The aim is to find the biaxial strain in the (0001) plane at which the in-plane stress of HfMn6Sn6 (P6/mmm) reaches −4.305 GPa, within 0.400 GPa. This is determined by calculations with PBE in VASP 6.6.1. The admissible settings for a run are limited to -1.5, -0.75, +0.75 and +1.5 %.

The first run, at +0.75 %, gives 1.986 GPa. At this stage the result was too high. It is known that more stretching needs more tensile stress. Accordingly, the search moved to −1.5 %, where the calculated value was −4.559 GPa. This satisfies the tolerance. In total the search comprised two runs. An interpolation between the runs gives about −1.413 % for exactly −4.305 GPa.